## Biaxial strain in the (10-10) plane as a means of setting the mean nearest-neighbour distance of CdSe (wurtzite)

The aim is to find the biaxial strain in the (10-10) plane at which CdSe (wurtzite) has a mean nearest-neighbour distance of 2.6246 Å, to within 0.0008 Å. Calculations were carried out with PBEsol in Quantum ESPRESSO. Only the following settings can be computed: -1, 0, +1 and +2 %.

The value obtained at 0 %, the starting point, is 2.6330 Å. So far the value is too high. It is known that stretching a crystal usually moves its atoms apart. The search therefore continues with -1 %, and the result is 2.6249 Å. The tolerance is satisfied with this run, which concludes the search after two runs.